## Finding the pressure that gives LaLuO3 (P3m1) a chosen volume per atom

At which pressure does the volume per atom of LaLuO3 (P3m1) reach 13.25 Å³, within 0.05 Å³? Calculations with PBEsol in VASP 6.6.1 answer this. The choice is limited to 0, 3, 6 and 12 GPa, since runs are possible only there.

A first run at 6 GPa yields 13.70 Å³.

The value so far is too high. Since pressure lowers the volume per atom, the next setting is 12 GPa, which gives 13.22 Å³.

The target is reached at 12 GPa, where the value is 13.22 Å³.

Interpolation between the runs puts exactly 13.25 Å³ at about 11.63 GPa.